**Finding the thickness of a film with (110) faces that gives CuInS2 (I-42d) a target minimum direct gap**

Calculations with PBE+D3 in VASP are used to find the thickness of a film with (110) faces at which CuInS2 (I-42d) has a minimum direct gap of 0.62 eV, within 0.03 eV. Before these calculations, all structures had been relaxed with PBE. Only the settings 3.9, 5.9, 7.9 and 9.9 Å are supported for runs.

The initial run is made at 3.9 Å and gives 1.38 eV. With the first run at an end of the range and its value too high, only one direction is left to explore. The workflow continues with 7.9 Å: 0.68 eV. The last step was in the right direction but short of the target. The run at 9.9 Å yields 0.61 eV. The result matches the target 0.62 eV within the tolerance, so no further runs are needed.